**Determination of the biaxial strain in the (0001) plane at which Sb2Te3 (R-3m) attains a prescribed band gap**

For Sb2Te3 (R-3m), the biaxial strain in the (0001) plane is sought at which the band gap amounts to 0.37 eV, with a tolerance of 0.01 eV. Calculations with r2SCAN+D4 in VASP 6.6.1 serve to find it. The settings open to calculation are restricted to -1, 0, +1 and +2 %.

The search is begun at 0 %, where 0.33 eV is obtained. This value is too low. Since a single run does not show in which direction to proceed, a second run is made at −1 %. It gives 0.39 eV. The search ends without a setting that satisfies the tolerance. The target of 0.37 eV is enclosed by the results for −1 % and 0 %, two neighbouring settings, and the smaller deviation is found at −1 %, where the value is 0.39 eV. Linear interpolation places the target at about −0.7 %.